At which strain along [100] under uniaxial stress does the maximum zone-centre phonon frequency without LO shift of ZrHfTi2O8 (Cmm2) come to 807 cm⁻¹, within 1 cm⁻¹? This was determined from PET-MAD-S 1.6 calculations in UPET. Only the settings -1, -0.5, 0, +0.5 and +1 % are accessible in the present set of runs.

Starting from 0 %, we obtain 796 cm⁻¹.

Being too low, the result alone does not indicate the way to go, so we tried -1 % next and obtained 807 cm⁻¹.

Since this result is within the tolerance, no further runs were needed. In total, the search took two runs.